Find the pressure at which SiSnPbC (P3m1) has a volume per atom of 21.13 Å³, within 0.08 Å³. The runs use rev-vdW-DF2 in CP2K. Only the settings 0, 1.5, 3 and 4.5 GPa can be used for runs.

The first run, at 0 GPa, gives 22.32 Å³. Because pressure lowers the volume per atom, a result that is too high calls for 1.5 GPa next. It gives 21.69 Å³.

A linear estimate gives about 2.8 GPa. The nearest setting that can be run is 3 GPa. It gives 21.17 Å³. Close enough to 21.13 Å³, within the tolerance. Done.